**RbBr (rock salt): Young's modulus against share of Rb replaced by Ag**

At what share of Rb replaced by Ag does the Young's modulus of RbBr (rock salt) reach 17.01 GPa, within 0.50 GPa? To be settled by PET-OMAD-S calculations in UPET 0.3.1. Only 0, 25, 75 and 100 % can be run, and nothing else is available.

First run at 100 %: 26.48 GPa. An end setting was used first and its value is too high. Only one side is left to search, and 75 % comes next, with 26.35 GPa. The change was in the right direction but too small. Continued to 25 %, which gives 22.08 GPa. Still short of the target after the last step, so further in the same direction, to 0 %. Result: 17.24 GPa. Inside the tolerance, so search finished. Total: four runs.

Summary of the runs above, earliest first.

| share replaced (%) | Young's modulus (GPa) |
|---|---|
| 100 | 26.48 |
| 75 | 26.35 |
| 25 | 22.08 |
| 0 | 17.24 |